We sought the strain along [11-20] under uniaxial stress at which the density of HfCo6Ge6 (P6/mmm) reaches 9.327 g/cm³, within 0.010 g/cm³, using PET-OMat-S calculations in UPET. Runs are available at -2, -1, 0, +1 and +2 % and at no other settings.

The initial setting of 0 % results in 9.374 g/cm³.

The current value is too high. As stretching a crystal usually lowers its density, the appropriate next setting is +2 %, and this yields 9.271 g/cm³.

A linear estimate based on the last two points places the target near +0.9 %. We therefore ran at +1 %, the closest setting available, and obtained 9.322 g/cm³.

This lies within the tolerance, and the search ends here.